We seek the thickness of a film with (0001) faces at which GeO2 (P3_121) attains an ionisation energy of 8.717 eV, within 0.008 eV, using r2SCAN calculations in VASP 6.6.1. The calculations start from structures that had been relaxed with PBE. Calculations are, however, available only at 7.7, 9.6, 11.5 and 13.4 Å, so the answer must be drawn from these settings alone.

A first calculation at 7.7 Å produces 8.654 eV. At the extreme setting tried first, the value came out too low. This leaves only the settings on one side of it, and of these 11.5 Å is the next to be tried, yielding 8.782 eV. Since 7.7 Å and 11.5 Å bracket the target, 9.6 Å, lying between them, is tried next and yields 8.713 eV. The result lies within the tolerance, so no further runs are needed.

A complete record of the runs, in the order made, is given in the table below.

```
thickness (Å),ionisation energy (eV)
7.7,8.654
11.5,8.782
9.6,8.713
```